## Selecting from crystals of space group Pmm2 by band gap

Calculations with HSE06@PBE in GPAW are run on 12 crystals of space group Pmm2 in turn. The aim is a band gap of 5.37 eV. The tolerance is 0.10 eV. Before these calculations, the structures had been relaxed with PBEsol. The mean atomic mass of every candidate is already known and is listed below.

```
candidate  mean atomic mass (u)
Mg3CdSeS3                    45
MgZn5Te6                     93
GaIn3AsP3                    73
NaLaZr2O6                    44
Hf3GeO8                      61
MgZn5Se6                     69
RbYSeO                       67
Sr2ZrPbO6                    57
Cs2TaNbO6                    64
GaInAsP                      73
MgZn5S6                      45
AlGa3P4                      45
```

Among crystals of space group Pmm2, a higher mean atomic mass mostly goes with a smaller band gap. The search uses this to choose the next candidate.

RbYSeO is calculated first. It gives 1.66 eV.

Since the value is too low, the next crystal needs a lower mean atomic mass. NaLaZr2O6 has a mean atomic mass of 44 u. Its calculated value is 5.40 eV.

This crystal is the one that was looked for. The search ends here.